**Searching crystals that contain silicon for a target longitudinal speed of sound**

We look for a longitudinal speed of sound of 3.8 km/s, within 0.1 km/s, among 10 crystals that contain silicon. One crystal is calculated at a time. The method is GFN1-xTB, and the program is tblite. For reference, the table gives the mean nearest-neighbour distance of all candidates. The numbers are from earlier calculations.

```
candidate,structure,mean nearest-neighbour distance (Å)
Si3Sn7,R3m,2.6282
Si4Ge7Sn3,R3m,2.4909
Si2Ge3Sn,Cmc2_1,2.4696
Si5Ge8Sn3,Cm,2.4726
SiSn4,R-3m,2.6862
SiSn2,P3m1,2.6250
SiSn,P-3m1,2.5422
SiSn5,P-3m1,2.7072
SiGe4Sn5,Cm,2.5269
Si2Ge5C,P-42m,2.2868
```

For crystals that contain silicon, earlier data link mean nearest-neighbour distance and longitudinal speed of sound in opposite directions. A larger mean nearest-neighbour distance mostly comes with a lower longitudinal speed of sound. The search follows this link.

The search starts with SiSn2. The result is 4.1 km/s. This lies above the target. Next is SiSn5, whose mean nearest-neighbour distance is larger, at 2.7072 Å. Its result is 3.8 km/s. This crystal meets the target. No further candidates were checked.